### Looking through films with (111) faces for a given surface energy

We look among 17 films with (111) faces for one with a surface energy of 1.86 J/m², within 0.10 J/m². The surface energy is calculated with PBEsol in Quantum ESPRESSO 7.5, one candidate after another. Earlier calculations provide the mean nearest-neighbour distance of every candidate. These values are collected in the following table.

| candidate | crystal structure | film | mean nearest-neighbour distance (Å) |
|---|---|---|---|
| TiCo3(111) | Cu3Au type | 6.1 Å | 2.4764 |
| Rh(111) | fcc | 8.7 Å | 2.6442 |
| Cd3Pd(111) | Cu3Au type | 4.8 Å | 2.8353 |
| Fe3Ni(111) | Cu3Au type | 4.0 Å | 2.4642 |
| Cu3Ag(111) | Cu3Au type | 4.3 Å | 2.5247 |
| Al2Pt(111) | antifluorite | 10.2 Å | 2.5153 |
| Al3Cu(111) | Cu3Au type | 11.2 Å | 2.6608 |
| Ag3Pt(111) | Cu3Au type | 9.3 Å | 2.7936 |
| Cs2SnCl6(111) | Fm-3m | 17.9 Å | 2.7084 |
| Pt(111) | fcc | 13.6 Å | 2.7611 |
| Rb2SbBr6(111) | Fm-3m | 18.4 Å | 2.8981 |
| Cu3Pd(111) | Cu3Au type | 6.3 Å | 2.5462 |
| RuGe2(111) | fluorite | 16.9 Å | 2.5127 |
| Cu3Pt(111) | Cu3Au type | 8.5 Å | 2.5602 |
| Mg2Sn(111) | antifluorite | 7.8 Å | 2.8594 |
| TiPt3(111) | Cu3Au type | 9.0 Å | 2.6247 |
| CaCl2(111) | fluorite | 3.8 Å | 2.9039 |

To guide the choice, we rely on earlier results for films with (111) faces: in these, a larger mean nearest-neighbour distance is mostly found together with a lower surface energy.

For Mg2Sn(111), the first candidate, the calculation yields 0.51 J/m². We are below the target, so a crystal with a smaller mean nearest-neighbour distance comes next. For TiPt3(111), with 2.6247 Å, the value is 2.03 J/m². Drawing a straight line through the last two results, we expect the target near a mean nearest-neighbour distance of 2.6509 Å. The closest remaining candidate is Rh(111) (2.6442 Å), which yields 2.44 J/m². Contrary to the rule of thumb, Rh(111) takes us further from the target. The mean nearest-neighbour distance evidently does not decide the matter alone, and we continue. We are above the target, so a crystal with a larger mean nearest-neighbour distance comes next. For Pt(111), with 2.7611 Å, the value is 1.82 J/m². The result agrees with the target within the tolerance, so the search ends with this crystal.